### ZnSiN2 (P3m1): share of Zn replaced by Mg needed for a given volume per atom

The share of Zn replaced by Mg is sought at which the volume per atom of ZnSiN2 (P3m1) comes to 10.90 Å³, to within 0.02 Å³. Runs use PET-OMAD-S with UPET 0.3.1. The entries for this crystal cover 0, 33.3, 66.7 and 100 % and no other settings.

The first run, at 66.7 %, gives 10.72 Å³. Too low so far. A second run at 100 % fixes the direction and gives 10.89 Å³. This is within the tolerance of the target, and the search ends after two runs.